At which biaxial strain in the (001) plane does the band gap of GaAlN2 (Cm) come to 3.613 eV, within 0.007 eV? This is determined below with r2SCAN in VASP. The settings considered here are restricted to -2.4, -1.6, -0.8 and 0 %.

The first run, at 0 %, yields 3.476 eV. The first calculation used the setting at one end of the range and gave a value below the target. The search was accordingly restricted to the remaining side, where -1.6 % yielded 3.575 eV. A straight line through the last two runs reaches the target at about -2.21 %. The nearest available setting, -2.4 %, gives 3.611 eV. With this value, the target of 3.613 eV is met within the tolerance, so the search was ended after three runs.

A complete list of the runs, arranged chronologically, is given in the following table.

| strain (%) | band gap (eV) |
|---|---|
| 0 | 3.476 |
| -1.6 | 3.575 |
| -2.4 | 3.611 |